### Finding the biaxial strain in the (001) plane that gives MgZnO2 (P4/mmm) a chosen maximum zone-centre phonon frequency without LO shift

For MgZnO2 (P4/mmm), the question is at which biaxial strain in the (001) plane the maximum zone-centre phonon frequency without LO shift reaches 496.04 cm⁻¹, within 2.00 cm⁻¹. Calculations with PBE in VASP answer it one run at a time. The calculations can only be carried out at a fixed set of settings, namely 0, +1, +2 and +3 %.

We begin at 0 %, which gives 482.45 cm⁻¹.

The first run already used a setting at one end of the available range, and its result came out too low. That leaves only settings on one side to try, so the next run uses +1 %. It gives 495.09 cm⁻¹.

This result is within the tolerance, which brings the search to an end.